Here we go through 10 crystals of space group Fmm2 that contain arsenic, calculating the volume per atom of one at a time with PET-OMat-S in UPET, until one reaches 35.148 Å³ within 0.700 Å³. For guidance, the table below gives the known mean atomic mass of each candidate.

```
candidate      mean atomic mass (u)
Al2In2Sb3As                   90.48
Mg6SbAs2P                     44.84
AlB3As2P2                     33.90
Al2Ga2BiAs3                   78.39
Ga4In4SbAs5P2                 81.03
Al2Ga2As3P                    56.14
AlGa3As2N2                    51.75
Ga2In2As3P                    78.10
In8Sb7As                     115.36
Al2Ga2AsN3                    38.79
```

Earlier work on crystals of space group Fmm2 that contain arsenic shows that their volumes per atom mostly grow with their mean atomic masses, so the mean atomic mass of a candidate is a fair guide to its volume per atom.

We start with Mg6SbAs2P, which gives 24.938 Å³.

Too low, so we pick a higher mean atomic mass. For Ga4In4SbAs5P2, with 81.03 u, we get 26.602 Å³.

We need a higher value, so we choose In8Sb7As with its higher mean atomic mass of 115.36 u. It gives 35.626 Å³.

So this is the crystal that matches the target of 35.148 Å³, and the search ends.